What we set out to find was the pressure that brought the lattice parameter a of KYMgN2 (P-4m2) to 4.0872 Å within 0.0040 Å, using PBEsol calculations in VASP. Only the settings 0, 1, 2, 3 and 4 GPa are admissible for the calculations.

At 0 GPa, the starting point, the calculation gave 4.1086 Å. At this point the value was too high. We knew that pressure usually shortens the lattice parameters, so we moved to 2 GPa, which gave 4.0697 Å. The linear estimate from the last two runs put the target at about 1.1 GPa, so we went to 1 GPa, the nearest available setting. That gave 4.0881 Å. That landed within the tolerance, which ended the search.